Problem: find a crystal among 8 crystals that contain boron with a band gap of 0.78 eV, within 0.09 eV. Method: calculate the band gap with LDA in VASP, candidate by candidate. The crystal structures were relaxed beforehand with r2SCAN+rVV10.

We already know the mean atomic mass of each candidate. The values are these:

\begin{tabular}{lrr}
\hline
candidate & structure & mean atomic mass (u) \\
\hline
GaBPN & P3m1 & 31.38 \\
GaB2Sb2P & Amm2 & 60.97 \\
AlB3N4 & Imm2 & 14.43 \\
InB2PN2 & Amm2 & 32.57 \\
GaB2PN2 & Amm2 & 25.06 \\
AlB2PN2 & Amm2 & 17.93 \\
InBPN & Amm2 & 42.65 \\
AlB2N3 & C2/m & 15.10 \\
\hline
\end{tabular}

Among crystals that contain boron, a higher mean atomic mass mostly goes with a smaller band gap, according to earlier results. We use this to choose the next candidate. Our first choice is GaB2Sb2P, and its band gap is 0.00 eV. Since the value is too low, we choose InBPN, whose mean atomic mass is lower, at 42.65 u. Its result is 0.00 eV. To bring the value up, we pick a crystal whose mean atomic mass is lower: GaBPN, at 31.38 u. The result is 0.00 eV. Too low. A lower mean atomic mass should help, so the next candidate is AlB2PN2, with a mean atomic mass of 17.93 u. It gives 0.78 eV. Since this result lies within the tolerance, this crystal is the one sought.